## Finding the share of Al replaced by Ga at which Al2SeS (single layer) reaches a target lattice parameter b

We look for the share of Al replaced by Ga at which Al2SeS (single layer) has a lattice parameter b of 6.418 Å. A difference of 0.006 Å is allowed. The runs use PBE in GPAW 26.7.0. The available settings are 0, 25, 50, 75 and 100 %. Runs at any other setting are not possible.

At 75 %, the first run gives 6.443 Å.
This is too high. One run does not show which way to go, so we try 50 %. It gives 6.429 Å.
The linear estimate from the last two runs is about 30 %. The closest setting we can use is 25 %. There the result is 6.399 Å.
So none of the available settings works. The results for the neighbours 25 % and 50 % enclose 6.418 Å, yet both lie outside the tolerance. The nearer one is 50 %, with 6.429 Å. A straight line through both results reaches 6.418 Å near 41 %.